**Reaching a target band gap in WSe2 (P6_3/mmc) by varying the number of layers**

Which number of layers gives WSe2 (P6_3/mmc) a band gap of 1.67 eV, within 0.03 eV? We find out by calculation with LDA in PySCF. The atomic positions and cells had already been relaxed with PBE+D3(BJ). Only the settings 1, 2, 3 and 4 layers are open to us.

The first run, at 3 layers, gives 1.06 eV.

The value lies below the target. One point does not fix the direction. So we try 1 layer next, which gives 1.66 eV.

The target was 1.67 eV. This result lies within the tolerance, so we stop after two runs.